Searching crystals that contain phosphorus for a wanted maximum zone-centre phonon frequency without LO shift

I looked for a maximum zone-centre phonon frequency without LO shift of 468.14 cm⁻¹, within 20.00 cm⁻¹, among 11 crystals that contain phosphorus. Each candidate was calculated in turn, using r2SCAN in the unnamed code. Earlier calculations give the volume per atom for each candidate:

```
candidate             volume per atom (Å³)
In2SbP (P-4m2)                        30.2
Al3Sb2P (Imm2)                        26.1
SiBPN4 (R3)                           11.7
B3SbAsP (P3m1)                        14.4
CdP2 (Pna2_1)                         23.4
AlGa3As2P2 (Cm)                       21.5
ZnSiAsP (I2_12_12_1)                  20.1
SrCdSn2P4 (I-4)                       28.0
B2PN (P-4m2)                           8.7
B5SbAs3P (R3m)                        14.1
Cu3PS4 (Pmn2_1)                       17.1
```

For crystals that contain phosphorus, earlier results show a clear trend. A larger volume per atom usually means a lower maximum zone-centre phonon frequency without LO shift. So I picked candidates with that in mind. The first candidate was B2PN. Its maximum zone-centre phonon frequency without LO shift came out at 920.57 cm⁻¹. Too high. Next was Cu3PS4, with a larger volume per atom of 17.1 Å³. The result was 496.96 cm⁻¹. Drawing a straight line through the last two points gives a volume per atom of roughly 17.7 Å³. ZnSiAsP, at 20.1 Å³, is the nearest one left. It gave 463.70 cm⁻¹. That matches 468.14 cm⁻¹ within the tolerance. This is the one. It took three runs.